The question is which share of Ta replaced by Mo brings the lattice parameter a of TaNb (CsCl type) to 4.5797 Å, with a tolerance of 0.0080 Å. It is answered with PBEsol calculations in Quantum ESPRESSO. The available settings are limited to 0, 33.3, 66.7 and 100 %.

The search begins at 33.3 %, which gives 4.6051 Å. A second run at 100 % is needed to establish the direction, since the first value is too high. It gives 4.5222 Å.

From a straight line through the two latest points, the target lies at about 54 %. At 66.7 %, the nearest setting, the result is 4.5659 Å. No setting meets the target. 33.3 % and 66.7 % are neighbouring settings whose results bracket 4.5797 Å, but neither lies within the tolerance. The closer one is 66.7 %, with 4.5659 Å. A straight line between the two results reaches 4.5797 Å at about 55 %.